Here the strain along [010] under uniaxial stress serves as the setting to be tuned. The goal is a transverse strain of -0.298 % for MgZn2O3 (Cmc2_1), within 0.050 %, as calculated with PET-OMat-S in UPET. Each calculation must use one of the settings -1.6, -0.8, +0.8 and +1.6 %. Settings outside this list are not available.

The search begins at -0.8 %, which gives 0.258 %. The value obtained so far was too high. It is known that a crystal that is stretched in one direction usually shrinks across it. The next run therefore used +0.8 %, on the side this points to. It gave -0.270 %. This value is within the tolerance. The search ends after two runs.